**Which of the crystals of two elements reaches the wanted minimum direct gap**

This workflow searches 11 crystals of two elements for one whose minimum direct gap equals 2.56 eV to within 0.10 eV, calculating candidates one after another with LDA+SOC in VASP. Already known for every candidate, the mean atomic mass is given in the following table.

```
candidate    structure  mean atomic mass (u)
BaSe         rock salt                108.15
SiS2          P4_2/nmc                 30.74
GaP        zinc blende                 50.35
AlP        zinc blende                 28.98
SnS2          P4_2/nmc                 60.94
SiC             P6_3mc                 20.05
GeS2          P4_2/nmc                 45.58
BP         zinc blende                 20.89
CdSe       zinc blende                 95.69
SnSe         rock salt                 98.84
SrSe         rock salt                 83.30
```

Among crystals of two elements, earlier results show that those with a higher mean atomic mass mostly have a smaller minimum direct gap. This guides the choice of the next candidate. Beginning with AlP, the workflow obtains a minimum direct gap of 3.18 eV. Since the result lies above the target, a crystal with a higher mean atomic mass is taken next: GeS2, at 45.58 u, which gives 1.12 eV. A straight line through the last two results puts the target at a mean atomic mass of about 33.98 u. Of the remaining candidates, SiS2 comes closest with 30.74 u, and it gives 1.68 eV. The search finishes without success after three runs. The computed values, read together with the selection rule, narrow the expected mean atomic mass to the range from 28.98 u to 30.74 u, and no candidate that has not yet been run lies within it. The closest of the completed calculations was for AlP, which gave 3.18 eV.